# Screening point defects in crystals that contain oxygen by change in volume per atom

Which of 14 point defects in crystals that contain oxygen has a change in volume per atom of 6.789 %, within 0.300 %? To find out, I calculated the change in volume per atom with r2SCAN in the unnamed plane-wave code for one candidate after another.

Here are the candidates with their distance to the site's neighbours, as found in earlier calculations:

| candidate | crystal structure | defect | mean distance to neighbours (Å) |
|---|---|---|---|
| Si2GeO6 | C2 | Bi-doped, cell of 36 atoms | 2.101 |
| AlGa2InO6 | R3 | Ge-doped, cell of 40 atoms | 1.993 |
| Mg2BiAsO6 | Cmcm | 4.17% P | 2.189 |
| ZnWO4 | P2/c | Cl-doped, cell of 24 atoms | 2.280 |
| WO3 | P6/mmm | 11.1% Cu | 1.908 |
| Th2SiGeO8 | I-4m2 | Al-doped, cell of 48 atoms | 1.764 |
| Sc2AlInO6 | R3 | Si-doped, cell of 40 atoms | 1.831 |
| Li2TaNbO6 | R3 | Mo-doped, cell of 40 atoms | 1.972 |
| AlAgO2 | P6_3/mmc | Cu-doped, cell of 32 atoms | 1.950 |
| Ba2SnO4 | I4/mmm | Nb-doped, cell of 35 atoms | 2.069 |
| Sc2O3 | R-3c | As-doped, cell of 40 atoms | 2.484 |
| Ga4GeO8 | C2/m | 6.25% S | 2.237 |
| MgZn4O5 | R3m | In-doped, cell of 30 atoms | 2.101 |
| HfO2 | P4_2/nmc | Cr-doped, cell of 24 atoms | 1.835 |

The choice of candidates follows earlier results for point defects in crystals that contain oxygen: there, those whose distance to the site's neighbours is larger mostly have a change in volume per atom that is larger as well.

1. The first candidate was Mg2BiAsO6 with 4.17% P. Its change in volume per atom came out as 3.157 %.
2. Since the result was too low, the next candidate needed a larger distance to the site's neighbours. I chose Cl-doped ZnWO4, with 2.280 Å, and got 6.832 %.

With this result within the tolerance, the search is over after two runs, and this is the crystal I was after.